The question is which biaxial strain in the (0001) plane brings the volume per atom of Li6In5Cd (P3m1) to 18.12 Å³, within 0.04 Å³. Calculations with PBEsol in GPAW answer it. Runs are possible only at -2.4, -1.6, -0.8 and 0 %.

The first run, at 0 %, gives 18.91 Å³. The value so far is too high. It is known that stretching a crystal usually gives it more volume. This points to −1.6 %. The run there gave 18.37 Å³. The linear estimate from the last two runs is about −2.34 %. The closest setting on offer is −2.4 %. The result is 18.10 Å³. The result lies within the tolerance. No further runs are needed.